The exercise asked at which pressure the band gap of Ba2TaBiS6 (Fm-3m) reached 0.90 eV, within 0.01 eV. Calculations with PBEsol in GPAW 26.7.0 were used to answer it. Runs could be carried out only at 0, 2, 4 and 8 GPa, so the search was restricted to these settings.

Starting at 0 GPa, we found 0.93 eV. With the first run at the end of the available range and its result too high, every remaining candidate lay on one side. We took 2 GPa next and obtained 0.92 eV.

Moving the right way but not far enough, we took a further step to 8 GPa. It gave 0.69 eV. With the target between the values at 2 GPa and 8 GPa, the next setting was 4 GPa, in between. It gave 0.90 eV. The value was within the tolerance of the target, which ended the search.